We look for the pressure that brings the lattice parameter a of NbN (WC type) to 2.9043 Å. A deviation of 0.0010 Å is allowed. The method is LDA, in Quantum ESPRESSO 7.5. The choice of setting is limited to 0, 2.5, 5 and 10 GPa.

The first run is at 0 GPa. It gives 2.9192 Å. At this point the value is too high. The next setting follows from a known fact: pressure usually shortens the lattice parameters. So we take 5 GPa. This gives 2.9048 Å. This is within the tolerance. The search ends.